Determination of the thickness of a film with (10-10) faces at which Pd6Si2Ge (P-62m) attains a prescribed density of states near the Fermi level

The following question is considered: at which thickness of a film with (10-10) faces is a density of states near the Fermi level of 0.265 states/eV per atom obtained for Pd6Si2Ge (P-62m), within 0.005 states/eV per atom? It is answered by calculations with optB88-vdW in CP2K 2026.2. All calculations were performed on structures that had been relaxed with r2SCAN beforehand. The settings open to calculation are restricted to 5.7, 11.3, 17 and 22.7 Å.

The starting point is 5.7 Å, for which 0.308 states/eV per atom is found. A value that is too high was obtained in the first run, which used the end point of the range of settings. The remaining settings all lie on one side of it, and 17 Å is taken next. It gives 0.222 states/eV per atom.

With the target enclosed by the runs at 5.7 Å and 17 Å, the intermediate setting 11.3 Å is chosen next. It gives 0.268 states/eV per atom. This value lies within the tolerance of the target, so the search is concluded after three runs.